Among 11 crystals that contain germanium, I looked for one with a band gap of 0.868 eV, give or take 0.200 eV. Each candidate was calculated separately with HSE06 in the unnamed code. The crystal structures were relaxed beforehand with a different method, PBE. The mean atomic mass is already known for every candidate:

\begin{tabular}{lr}
\hline
candidate & mean atomic mass (u) \\
\hline
Cu2GeSnO6 (R3) & 41 \\
GeSn5N8 (Pm) & 56 \\
SiGe3 (P-4m2) & 61 \\
Hf3GeO8 (P2/m) & 61 \\
TiGe3O8 (Immm) & 33 \\
In2GeTe2S2 (I-4m2) & 89 \\
Ti3GeO8 (C2) & 29 \\
GeSb2Te2S2 (Imm2) & 91 \\
Cu2GeS3 (Cc) & 49 \\
GeSnO4 (Immm) & 43 \\
HfGeSn4N8 (Pm) & 60 \\
\hline
\end{tabular}

Among crystals that contain germanium, the earlier data show mean atomic mass and band gap mostly moving in opposite directions: a higher mean atomic mass usually means a smaller band gap. The choice of candidates follows that. First up: GeSb2Te2S2, with a band gap of 0.000 eV. Since the result is below the target, I picked a crystal with a lower mean atomic mass, In2GeTe2S2 with 89 u, and got 0.000 eV. Too low means going to a lower mean atomic mass. For SiGe3 (mean atomic mass 61 u) the result is 0.768 eV. It's within the tolerance, so this is the one. Total: three runs.